Density of SiC (P6_3mc) against biaxial strain in the (0001) plane, aiming for a target value

Runs with PBEsol in VASP 6.6.1 are used to pin down the biaxial strain in the (0001) plane at which the density of SiC (P6_3mc) equals 3.269 g/cm³, to within 0.008 g/cm³. We can run at -1, 0, +1 and +2 % and at no other settings.

The first run, at 0 %, gives 3.216 g/cm³. Current result too low. Physically, stretching a crystal usually lowers its density. That points towards -1 %, which returns 3.274 g/cm³. That is near enough to 3.269 g/cm³. Search finished after two runs. For the record, interpolation gives about -0.91 % as the setting for exactly 3.269 g/cm³.